## Finding the biaxial strain in the (100) plane that gives BaTiO3 (P4mm) a chosen minimum direct gap

Calculations with PBEsol in VASP are used to find out at which biaxial strain in the (100) plane the minimum direct gap of BaTiO3 (P4mm) equals 2.255 eV, within 0.007 eV. Only the following settings are available for runs: -1.5, -0.75, 0, +0.75 and +1.5 %.

Starting at 0 %, we find 2.196 eV. Too low, but a single point says nothing about the slope. We therefore run at −0.75 %, which gives 2.153 eV.

If the value changes linearly, the target lies at about +1.03 %. So we take +0.75 %, the nearest setting, and find 2.229 eV. From a straight line through the last two points we estimate +1.26 %. The closest setting available is +1.5 %, giving 2.255 eV. We have reached the target of 2.255 eV within the tolerance, which ends the search.

For reference, all runs are collected in the following table in the order they were made.

```
strain (%),minimum direct gap (eV)
0,2.196
-0.75,2.153
0.75,2.229
1.5,2.255
```